For 9 crystals of space group Fmmm, a mean nearest-neighbour distance of 2.729 Å is sought, within 0.006 Å. One candidate at a time is calculated, using EAM in LAMMPS 22 Jul 2025. For each candidate, the mean atomic mass is known in advance. The values are as follows.

<table>
<tr><th>candidate</th><th>mean atomic mass (u)</th></tr>
<tr><td>TiW2</td><td>138.5</td></tr>
<tr><td>AgMo4</td><td>98.3</td></tr>
<tr><td>W6Mo</td><td>171.3</td></tr>
<tr><td>Fe2Co3Pt3</td><td>109.2</td></tr>
<tr><td>Ta2W</td><td>181.9</td></tr>
<tr><td>Fe2Co3Pd3</td><td>76.0</td></tr>
<tr><td>Fe2Co3Ni3</td><td>58.1</td></tr>
<tr><td>ZrW6</td><td>170.6</td></tr>
<tr><td>W5Mo2</td><td>158.7</td></tr>
</table>

Earlier results for crystals of space group Fmmm show that those with a higher mean atomic mass mostly have a larger mean nearest-neighbour distance. This is used to guide the choice. The first candidate is AgMo4. Its mean nearest-neighbour distance comes out as 2.716 Å. This is too low. So a crystal with a higher mean atomic mass is taken next: TiW2, with 138.5 u. It gives 2.727 Å. With this crystal, the search is complete after two runs.